We look for a crystal with a work function of 3.900 eV within 0.050 eV among 14 films with (110) faces that contain copper. Each candidate gets its own PBEsol calculation in VASP.

For each candidate, the table gives the mean nearest-neighbour distance known from earlier calculations.

| candidate | crystal structure | film | mean nearest-neighbour distance (Å) |
|---|---|---|---|
| Zr2CuPt(110) | P4/mmm | 7.0 Å | 2.77 |
| Al2CuIr(110) | P4/mmm | 4.2 Å | 2.55 |
| NiCu2Ag(110) | P4mm | 7.6 Å | 2.44 |
| Al4Cu(110) | I4/mmm | 8.0 Å | 2.64 |
| YCu(110) | CsCl type | 9.7 Å | 2.80 |
| Ti2AlCu(110) | Pmmm | 6.9 Å | 2.63 |
| AlCu(110) | P4/mmm | 10.0 Å | 2.56 |
| LuInCu2(110) | Heusler | 9.1 Å | 2.74 |
| CuPtO2(110) | Pmna | 4.9 Å | 1.90 |
| Cu2AgPt(110) | Pmm2 | 8.8 Å | 2.58 |
| NiCu2(110) | – | 8 Å, Ni at the surface | 2.40 |
| CoNiCu2(110) | Pmmm | 4.1 Å | 2.35 |
| In4Cu(110) | Ccce | 8.2 Å | 2.59 |
| CoNi2Cu(110) | Pmm2 | 6.0 Å | 2.41 |

For films with (110) faces that contain copper, earlier results link a larger mean nearest-neighbour distance mostly to a smaller work function. We pick candidates with this in mind.

1. We start with Al4Cu(110), which gives 4.425 eV.
2. The result exceeds the target. Next comes YCu(110), whose mean nearest-neighbour distance is larger at 2.80 Å, and it yields 3.261 eV.
3. A linear estimate from the last two results suggests a mean nearest-neighbour distance of roughly 2.71 Å. The closest remaining candidate is LuInCu2(110) (2.74 Å), which yields 3.927 eV.

With this the target 3.900 eV is reached, and this crystal is our answer. The search uses three runs.